**Finding the biaxial strain in the (110) plane at which TiCu (P4/nmm) reaches a target volume per atom**

Calculations with PET-OMat-S in UPET 0.3.1 are used to determine the biaxial strain in the (110) plane at which the volume per atom of TiCu (P4/nmm) equals 14.26 Å³, within a tolerance of 0.03 Å³. The setup permits calculations at -0.75, 0, +0.75 and +1.5 %, and no other values can be chosen.

A first calculation is made at 0 %. The result is 14.34 Å³. Because the current value is too high and stretching a crystal usually gives it more volume, the setting is moved accordingly. The run at −0.75 % gives 14.20 Å³. Although the target of 14.26 Å³ lies between the results for −0.75 % and 0 %, which are adjacent among the available settings, neither is close enough. Setting −0.75 % comes closest, with 14.20 Å³. Interpolating linearly, the target would be reached at about −0.43 %.